Target: a transverse strain of -0.140 % for Si4GeSn (P3m1), within 0.030 %. The setting varied is strain along [1-100] under uniaxial stress, and each run is carried out with PBE in the unnamed plane-wave code. The permitted settings are fixed at -1.5, -0.75, +0.75 and +1.5 %, and no other values can be requested.

A first calculation at -1.5 % returns 0.332 %. At this point the result is too high. It is known that a crystal that is stretched in one direction usually shrinks across it, so the search moves to -0.75 %, obtaining 0.151 %.

A straight line through the last two runs reaches the target at about +0.46 %. The nearest available setting is +0.75 %, which gives -0.146 %. This meets the target of -0.140 % within the tolerance, which concludes the search.

Each run discussed in this section appears in the table below, listed in the order in which it was made.

| strain (%) | transverse strain (%) |
|---|---|
| -1.5 | 0.332 |
| -0.75 | 0.151 |
| 0.75 | -0.146 |